This search looked among 11 crystals that contain gallium for one with a band gap of 0.947 eV, within 0.100 eV, calculating one candidate after another with r2SCAN+rVV10 in VASP. Relaxation of the structures had been done with PBE, ahead of the calculations listed here.

The candidates, with their mean atomic mass as already known:

```
candidate	structure	mean atomic mass (u)
AlGa3In2Sb6	P3m1	100
Al3GaIn4N8	Pm	45
Sc8AlGaN10	R-3m	30
ScGa2N3	P6_3mc	38
Ga3B2P5	R3m	39
GaIn3As2N2	Cmm2	74
GaInO3	C2/m	47
GaIn3Bi4	Cm	156
GaIn3As4	P-43m	89
ScAlGa2N4	Pm	33
AlGaInN3	Pmm2	42
```

For crystals that contain gallium, a higher mean atomic mass had mostly gone with a smaller band gap in earlier results, and this was used to decide which candidate to try.

First, ScAlGa2N4 was calculated: 2.995 eV. Too high, so the search moved to a higher mean atomic mass, choosing AlGa3In2Sb6 at 100 u. It gave 0.000 eV. Drawing a straight line through the last two results gave a mean atomic mass of about 79 u. GaIn3As2N2, at 74 u, was closest among those left and gave 0.000 eV. This was too low, so a crystal with a lower mean atomic mass came next: Ga3B2P5, whose mean atomic mass was 39 u. It gave 0.917 eV. The crystal sought had been found, after four runs.